The question is which of 15 crystals that contain nitrogen has a density within 0.30 g/cm³ of 11.44 g/cm³. Calculations with PET-OMAD-S in UPET are made for one candidate after another. For all candidates, the mean atomic mass is known in advance. It is listed in the following table.

| candidate | mean atomic mass (u) |
|---|---|
| YSc2GaN4 (I4/mmm) | 38.07 |
| GaInN2 (R-3m) | 53.14 |
| HfSi4CN8 (Pm) | 29.64 |
| Ti2NbCN2 (I4mm) | 38.11 |
| YAl3N4 (Pmmm) | 28.23 |
| Zr2Ta2CN (P3m1) | 95.06 |
| Ti2MoN3 (P-3m1) | 38.95 |
| WMoN2 (P-6m2) | 76.95 |
| Hf3CN2 (P2_1/m) | 95.92 |
| Zr2AlN (P6_3/mmc) | 55.86 |
| Al2Ga2AsN3 (Cm) | 38.79 |
| TiNbN (Pmn2_1) | 51.59 |
| ZrTi2W3N6 (P3m1) | 68.54 |
| AlIn4As3N2 (R3m) | 73.90 |
| Al4As3N (I-42m) | 43.34 |

Earlier results for crystals that contain nitrogen show that those with a higher mean atomic mass mostly have a higher density. This guides the choice of candidates.

The first calculation is for WMoN2. It yields a density of 12.93 g/cm³. Since the result lies above the target, a crystal with a lower mean atomic mass is taken next: ZrTi2W3N6, at 68.54 u, which gives 11.25 g/cm³. This value is within the tolerance. The search thus ends after two runs with this crystal.